The aim was to find the share of Ti replaced by Hf at which the density of Ti3CrN4 (P4/mmm) reached 7.098 g/cm³, within 0.300 g/cm³. This was done with PBEsol calculations in VASP. The calculations were restricted to the settings 0, 16.7, 50, 83.3 and 100 %, and no other values were accessible.

The first value obtained, at 0 %, was 5.734 g/cm³. At the outermost setting the value was too low. This left the settings on one side only, and of these 16.7 % was taken next. It gave 6.968 g/cm³. At 16.7 % the result, 6.968 g/cm³, met the target, so no further runs were needed beyond these two runs.